For Si3GeO8 (C2/m), the pressure giving a lattice parameter c of 4.2744 Å, within 0.0020 Å, was sought. The runs used rigid-ion Morse in LAMMPS. Runs were available for 0, 2, 4 and 6 GPa, and only for these.

Starting at 0 GPa, the calculation returned 4.3093 Å. The result up to this point was too high, and pressure usually shortens the lattice parameters. The search accordingly moved to 2 GPa, where the value was 4.2973 Å. Taking a straight line through the previous two runs, the target lay at about 5.8 GPa. 6 GPa was the nearest setting available and gave 4.2743 Å. The result lay within the tolerance of the target, so no further runs were made.